I ask which of 13 crystals of space group R-3m has a mean nearest-neighbour distance of 2.8333 Å, within 0.0400 Å, and calculate the mean nearest-neighbour distance one candidate at a time with r2SCAN+D4 in VASP. The mean atomic mass is already known for every candidate and is listed below.

| candidate | mean atomic mass (u) |
|---|---|
| Zn2GaIn3O8 | 48.07 |
| LiInSe2 | 69.93 |
| InAgSe2 | 95.16 |
| LiAg | 57.41 |
| GaSb | 95.74 |
| Sb2S3 | 67.94 |
| AgHF2 | 36.72 |
| As | 74.92 |
| BiTe | 168.29 |
| Zn2Al3GaO8 | 29.24 |
| MgCl2 | 31.74 |
| Sb2Se3 | 96.09 |
| AgBiO2 | 87.21 |

I guide the selection by a trend seen in earlier results for crystals of space group R-3m: a higher mean atomic mass mostly comes with a larger mean nearest-neighbour distance.

A first calculation for As yields 2.5168 Å. The value lies below the target, so I select Sb2Se3, with a higher mean atomic mass of 96.09 u. I find 2.8310 Å. This crystal is the one sought, as its value is close enough to 2.8333 Å to meet the tolerance.